**Determination of the biaxial strain in the (0001) plane that gives MgZn5O6 (P3m1) a prescribed mean nearest-neighbour distance**

Calculations with PBEsol in VASP 6.6.1 are used to find the biaxial strain in the (0001) plane at which the mean nearest-neighbour distance of MgZn5O6 (P3m1) comes to 1.9597 Å, allowing a deviation of 0.0010 Å. The available settings are restricted to -2, -1, 0, +1 and +2 %, and no intermediate values can be computed.

Starting at 0 %, one obtains 1.9731 Å. At this stage the result is too high. It is known that stretching a crystal usually moves its atoms apart, and the search therefore moves to −2 %, where the value is 1.9599 Å. It agrees with the target of 1.9597 Å within the tolerance, which concludes the search.